### A target effective electron mass among crystals that contain indium

Here the search runs over 10 crystals that contain indium. The aim is an effective electron mass of 0.12 mₑ, within 0.01 mₑ, and each candidate is calculated separately with PBE in VASP. Previous calculations provide the band gap for all candidates. They are shown in the table that follows.

```
candidate      structure  band gap (eV)
In2Se3                Cc           0.62
YSc6InN8            C2/m           0.43
ScInN2               P-1           1.22
GaIn5P6            P-4m2           0.52
Al5In2As5P2          R3m           0.76
AlGaIn6S8           Amm2           0.98
Y2Sc2InN5           C2/m           0.75
Al2GaIn5As2P6         Cm           0.41
YAl2InO6              R3           3.22
Y6ScInN8            C2/m           0.55
```

In earlier results for crystals that contain indium, the crystals whose band gap is larger mostly have an effective electron mass that is larger. This trend guides the choice.

For Y2Sc2InN5, the first candidate, the calculation gives an effective electron mass of 0.37 mₑ.

Too high. Following the rule of thumb, we choose Al2GaIn5As2P6, whose band gap of 0.41 eV is smaller, and find 0.06 mₑ.

By a linear estimate the target should lie at a band gap of about 0.48 eV. No remaining candidate is closer than GaIn5P6, at 0.52 eV, and its result is 0.05 mₑ.

Against expectation, GaIn5P6 ends up further from the target. The band gap is a guide, not a law, and the search continues. Since the value is too low, the next candidate is In2Se3, with a larger band gap of 0.62 eV. Its result is 0.12 mₑ.

Since the result is within the tolerance, the search has found its crystal.